Matching a target band gap within a set of films that contain indium

In this protocol the band gap of 11 films that contain indium is calculated one crystal after the other with PBEsol in the unnamed plane-wave code until one of them reaches 0.71 eV within 0.03 eV. Values of the mean nearest-neighbour distance from earlier calculations are available for all candidates and are listed below.

| candidate | crystal structure | film | mean nearest-neighbour distance (Å) |
|---|---|---|---|
| In3AsP2(100) | Imm2 | 6.3 Å | 2.55 |
| In3AsPN(11-20) | P3m1 | 6.0 Å | 2.34 |
| GaInSb2(11-20) | R3m | 11.2 Å | 2.68 |
| La2GaIn(110) | P4/mmm | 5.4 Å | 3.24 |
| Al2InAs2P(100) | I-4m2 | 8.1 Å | 2.43 |
| Li2ScInO4(100) | I-4m2 | 4.2 Å | 2.09 |
| In2CuAgS4(100) | I-4 | 14.0 Å | 2.33 |
| YScInN3(11-20) | P3m1 | 10.0 Å | 2.17 |
| GaInP2(110) | Pmn2_1 | 10.7 Å | 2.41 |
| AlInSbP(11-20) | R3m | 10.5 Å | 2.51 |
| GaInAs2(11-20) | R3m | 10.4 Å | 2.49 |

Earlier results for films that contain indium show that those with a larger mean nearest-neighbour distance mostly have a smaller band gap, and this guides the choice of the next candidate.

For Al2InAs2P(100), with which the search opens, the result is 0.93 eV.

Because the last result is too high, we move to AlInSbP(11-20), whose mean nearest-neighbour distance of 2.51 Å is larger. The calculation yields 0.30 eV.

By a straight line through the last two results, the target lies near a mean nearest-neighbour distance of 2.46 Å. GaInAs2(11-20) comes closest among the rest (2.49 Å) and gives 0.73 eV.

This crystal thus meets the target within the tolerance, which concludes the search after three runs.